## Picking out one of the crystals of space group P2_1/c by its shear modulus

Goal: find, among 12 crystals of space group P2_1/c, a crystal with a shear modulus of 22 GPa, within 3 GPa. We run PET-OMAD-S in UPET 0.3.1 on one candidate at a time.

For each candidate, the volume per atom is already known from earlier calculations, as shown in the table.

| candidate | volume per atom (Å³) |
|---|---|
| PdPtAs4 | 17.9 |
| SrMgTe4 | 33.1 |
| HfSe2 | 22.1 |
| TaInSe2S2 | 21.1 |
| RuP4 | 15.2 |
| Pd2SiGe | 15.2 |
| Ca2ZrSnS6 | 21.6 |
| Ca2ZnWO6 | 11.6 |
| ZrHfSi2 | 17.0 |
| MgBeS4 | 16.0 |
| MgBeTe4 | 25.2 |
| MgBeSe4 | 19.2 |

Here's a helpful pattern: among crystals of space group P2_1/c, the volume per atom and the shear modulus tend to move in opposite directions. A larger volume per atom mostly means a lower shear modulus.

We begin with HfSe2 and get a shear modulus of 39 GPa.

Since the result is above the target, we pick MgBeTe4 with its larger volume per atom of 25.2 Å³. That gives 31 GPa.

The value being too high, the search turns to SrMgTe4, which has a larger volume per atom (33.1 Å³). Its calculated value is 12 GPa.

Think of it as a window on volume per atom, from 25.2 Å³ up to 33.1 Å³. The results so far, together with the rule behind the search, say the crystal for 22 GPa belongs in there. No candidate we still have untried is inside the window. MgBeTe4 is the closest, with 31 GPa.